The search concerns 11 crystals that contain bismuth. The aim is to find one with a band gap of 0.36 eV ± 0.07 eV, calculating the candidates one at a time with PBEsol in VASP. Values of the volume per atom from earlier calculations are given below for all candidates.

| candidate | structure | volume per atom (Å³) |
|---|---|---|
| LaSc2BiO6 | P4/mmm | 13.078 |
| NaTi2BiO6 | Fm-3m | 11.454 |
| IrBi3 | Im-3 | 28.272 |
| Nb4Bi2SbAs | Pc | 20.684 |
| TaBiO4 | P-4m2 | 12.222 |
| K2Bi4S7 | C2/c | 28.155 |
| In6Au2Bi | P-3m1 | 26.167 |
| Li3Bi | Fm-3m | 18.337 |
| Ca2TaBiO6 | C2/m | 13.821 |
| BiSbSe3 | C2 | 27.006 |
| NiBi | rock salt | 19.294 |

The choice is guided by earlier results for crystals that contain bismuth. In these, a larger volume per atom mostly accompanies a smaller band gap.

The search starts with NaTi2BiO6, which gives 1.51 eV. The result exceeds the target. The next candidate should have a larger volume per atom, and Nb4Bi2SbAs, at 20.684 Å³, is chosen. It yields 0.00 eV. By a linear estimate from the last two results, the target corresponds to a volume per atom near 18.483 Å³. Li3Bi, with 18.337 Å³, is the closest remaining candidate and gives 0.40 eV. This crystal is the one sought, and the search ends.